Which of these 11 crystals that contain silicon has a band gap of 5.54 eV, to within 0.20 eV? We work through them one at a time with WC in ABINIT. The atomic positions and cell shapes used here were obtained earlier with PBEsol.

Below is the mean atomic mass of each candidate, known before the search starts.

| candidate | mean atomic mass (u) |
|---|---|
| CoSi (P4/mmm) | 43.5 |
| Si5Ge3PbC3 (P3m1) | 50.1 |
| Si3N4 (P6_3/m) | 20.0 |
| Ge2SiN4 (Imma) | 32.8 |
| SiO2 (Fd-3m) | 20.0 |
| NbSiC2 (P6_3mc) | 36.3 |
| Hf2TiSiO8 (Cmm2) | 46.7 |
| Si2GeSnO8 (Imm2) | 31.3 |
| ZrSi5N8 (R-3m) | 24.6 |
| HfSi2GeO8 (Imm2) | 36.3 |
| NbSiC2 (P3m1) | 36.3 |

Earlier results tell us that for crystals that contain silicon, the band gap is mostly smaller when the mean atomic mass is higher. That guides the choice here.

1. We start with NbSiC2 (P3m1), which gives 0.00 eV.
2. Too low. The next candidate is SiO2, with a lower mean atomic mass of 20.0 u, and it gives 5.57 eV.

The result lies within the tolerance, so this crystal is the one we wanted.